Among 15 crystals of space group Pm that contain silicon, one with a longitudinal speed of sound of 5.9 km/s, within 0.1 km/s, was sought. Each candidate was calculated in turn with MACE-MPA-0 in MACE.

Each candidate's mean atomic mass was known beforehand, as listed here.

| candidate | mean atomic mass (u) |
|---|---|
| Si4Sn3C | 60 |
| PtIrSiGe | 122 |
| Zr3HfSi3Ge | 76 |
| BaZrAl4SiGe3 | 58 |
| Si6SnC | 37 |
| CoIr3Si4 | 93 |
| Ti4CoNi3Si4 | 45 |
| TiNi3Si3Ge | 48 |
| CoPtRu6Si8 | 68 |
| Pd3PtSi2Ge2 | 89 |
| HfSi2SnO8 | 40 |
| Ni3PtSi2Ge2 | 72 |
| ZrHfTi2Si4 | 60 |
| NiPdIr2SiGe3 | 99 |
| Zr4W3MoSi8 | 77 |

For crystals of space group Pm that contain silicon, earlier results indicated that the longitudinal speed of sound is mostly lower where the mean atomic mass is higher. This was used to pick candidates. The search began with BaZrAl4SiGe3, whose longitudinal speed of sound came out as 4.8 km/s. Since the value was too low, Si6SnC was calculated next, as its mean atomic mass of 37 u was lower. The result was 6.4 km/s. A linear estimate from the last two results placed the target near a mean atomic mass of 44 u. The closest remaining candidate was Ti4CoNi3Si4, at 45 u, which gave 7.0 km/s. Against expectation from the mean atomic mass, the result for Ti4CoNi3Si4 moved away from the target. The search continued with other candidates. To bring the value down, a higher mean atomic mass was needed. TiNi3Si3Ge, with a mean atomic mass of 48 u, came next and gave 5.9 km/s. This was the crystal that had been looked for, and the search ended after four runs.